It is to be determined at which pressure the lattice parameter b of HfSn3O8 (P2) reaches 5.815 Å, within 0.008 Å. This is answered by calculations with PET-OMat-S in UPET. Calculations can be performed only at 0, 3, 6 and 12 GPa.

At 12 GPa, a value of 5.648 Å is obtained in the first run. Because pressure usually shortens the lattice parameters and the current value is too low, 3 GPa is chosen for the next run. It yields 5.772 Å. The last two runs are joined by a straight line, which meets the target at roughly -0.1 GPa. A run at 0 GPa, the nearest available setting, yields 5.812 Å. With this result inside the tolerance, the search is complete after three runs.

For reference, all runs are tabulated below in order of execution.

```json
[
  {"pressure (GPa)": 12, "b (Å)": 5.648},
  {"pressure (GPa)": 3, "b (Å)": 5.772},
  {"pressure (GPa)": 0, "b (Å)": 5.812}
]
```